The task is to find which of 12 crystals that contain rhenium has a formation energy of -0.98 eV/atom, within 0.06 eV/atom. Single-candidate runs with PBE in VASP are used. For each candidate, the mean nearest-neighbour distance from earlier calculations is as follows.

| candidate | mean nearest-neighbour distance (Å) |
|---|---|
| BaCaRe2H18 (P-3m1) | 1.784 |
| TaReSi4 (C2/m) | 2.635 |
| LaYRe4Si2C2 (Amm2) | 2.229 |
| AgRe (Cmmm) | 2.652 |
| ReW3 (P4_2/mmc) | 2.596 |
| YRe2 (P6_3/mmc) | 2.826 |
| VRe4 (Fmmm) | 2.626 |
| ReWMoO9 (P3m1) | 1.889 |
| ZrHfRe2Si2 (Amm2) | 2.592 |
| Zn4CuRe3 (Im-3m) | 2.627 |
| Sr2MnRePb4 (I-4m2) | 3.042 |
| TlReS4 (I4_1/amd) | 2.361 |

Earlier results for crystals that contain rhenium show that those with a larger mean nearest-neighbour distance mostly have a higher formation energy. This guides the choice of candidates.

VRe4 is taken first. Result: 0.08 eV/atom. The result is too high. ReWMoO9, with a smaller mean nearest-neighbour distance of 1.889 Å, follows and gives -1.88 eV/atom. A straight line through the last two results puts the target at a mean nearest-neighbour distance of about 2.227 Å. Of the remaining candidates, LaYRe4Si2C2 comes nearest (2.229 Å). It gives -0.45 eV/atom. The closest result was that of LaYRe4Si2C2, -0.45 eV/atom. By the computed values and the search rule, the wanted mean nearest-neighbour distance lies between 1.889 Å and 2.229 Å. The list of untried candidates contains none in this range, and the search ends here without a match.